The question is which of 9 crystals that contain tantalum has a minimum direct gap of 3.80 eV, within 0.05 eV. It is answered by calculating the minimum direct gap of the candidates one by one, with r2SCAN in VASP. The mean nearest-neighbour distance of each candidate is known from earlier calculations and is listed in the following table.

| candidate | structure | mean nearest-neighbour distance (Å) |
|---|---|---|
| LiTaO3 | R-3c | 1.9678 |
| ScTaO4 | P-4m2 | 2.0172 |
| YTaO4 | P2_1/c | 2.0141 |
| TaCu3Se4 | I-42m | 2.4152 |
| Ca2ScTaO6 | Fm-3m | 2.1475 |
| LaScTa2O8 | P2 | 1.9803 |
| YTaO4 | P2_1 | 2.0389 |
| LaYTaNbO8 | P2 | 1.9884 |
| YHf2TaO8 | I-4 | 1.9972 |

In earlier results for crystals that contain tantalum, crystals with a larger mean nearest-neighbour distance mostly showed a smaller minimum direct gap. Candidates are therefore picked with this trend in mind.

To begin with, the minimum direct gap of LaScTa2O8 is calculated. It is 4.57 eV.

The value is too high. The next candidate is therefore YTaO4 (P2_1), whose mean nearest-neighbour distance of 2.0389 Å is larger, and 3.77 eV is found for it.

With 3.77 eV, the result for YTaO4 (P2_1) lies within the tolerance, so the search is finished.